We search 9 point defects in crystals that contain silver for one with a change in volume per atom of -0.9 % (to within 0.1 %), calculating candidates one by one with LDA in the unnamed plane-wave code. From earlier calculations, the candidates have the following values of distance to the site's neighbours.

```
candidate   crystal structure                                              defect  mean distance to neighbours (Å)
Cu2AgSn                P2_1/m                                              25% Fe                           2.6951
Cu3Ag3Sn2                Pmm2  16.7% Cd, −0.75% biaxial strain in the (100) plane                           2.8662
LiAg7                   Fm-3m                          Au-doped, cell of 32 atoms                           2.8207
Ni4AgAuSn4                 Pm                                              25% As                           2.3949
AlAgTe2                 I-42d                          In-doped, cell of 40 atoms                           2.7672
Ti2Ag                  I4/mmm                          Au-doped, cell of 27 atoms                           2.8528
Al5Ag                    P2/m                           B-doped, cell of 36 atoms                           2.7849
CsAg4Se3               P4/mmm                           N-doped, cell of 32 atoms                           2.1122
Cd2AgAu               Heusler                                            12.5% Zn                           2.8109
```

For point defects in crystals that contain silver, earlier results suggest that the change in volume per atom is mostly larger where the distance to the site's neighbours is larger, and the search follows this trend.

Ni4AgAuSn4 with 25% As comes first, and its change in volume per atom is -3.2 %.

The result is below the target. Next is Au-doped Ti2Ag, with a larger distance to the site's neighbours of 2.8528 Å, giving 0.0 %.

Fitting a straight line to the last two results gives a distance to the site's neighbours near 2.7240 Å. Running Cu2AgSn with 25% Fe, at 2.6951 Å, yields -0.9 %.

This crystal is the one we were looking for, and the search ends here after three runs.